# The biaxial strain in the (111) plane needed for a given density of MgS (rock salt)

To find the biaxial strain in the (111) plane at which MgS (rock salt) has a density of 2.613 g/cm³ within 0.004 g/cm³, runs at several settings are calculated with PBEsol in VASP 6.6.1. Calculations are available only at 0, +0.75, +1.5 and +2.25 %.

The search begins at 0 %, which gives 2.696 g/cm³.

The value found up to this point is too high. Stretching a crystal usually lowers its density, so the search moves to +1.5 %, where the result is 2.639 g/cm³.

A linear estimate from the two latest runs gives about +2.18 %. Running at +2.25 %, the closest available setting, yields 2.612 g/cm³.

The target is reached within the tolerance, and the search finishes here.